This section determines which biaxial strain in the (11-20) plane brings the in-plane stress of ScGaO3 (P6_3/mmc) to −6.97 GPa within 0.70 GPa, using LDA in CP2K. Calculations are available only at -2.4, -1.2, +1.2 and +2.4 %.

The search starts at +2.4 %, where the result is 7.40 GPa. So far the value is too high. It is known that more stretching needs more tensile stress. The next run accordingly used +1.2 % and obtained 3.71 GPa. From a linear estimate through the last two points, the target lies at about −2.3 %. The next run therefore uses −2.4 % and gives −7.15 GPa. This meets the target −6.97 GPa within the tolerance, and no further run is needed.